Target: a strain normal to the plane of 2.4 % for YScGaAu (P-43m), with a tolerance of 0.2 %. The setting to vary is the biaxial strain in the (001) plane, and the calculations use PBEsol in VASP 6.6.1. The settings available for the runs are -1.6, -0.8, +0.8 and +1.6 %, and no others.

The search opens with a run at −0.8 %, which gives 1.2 %. Because a crystal that is stretched in a plane usually gets thinner across it and the current value is too low, the next setting to try is −1.6 %. This yields 2.3 %. That is within the tolerance, and the search ends after two runs.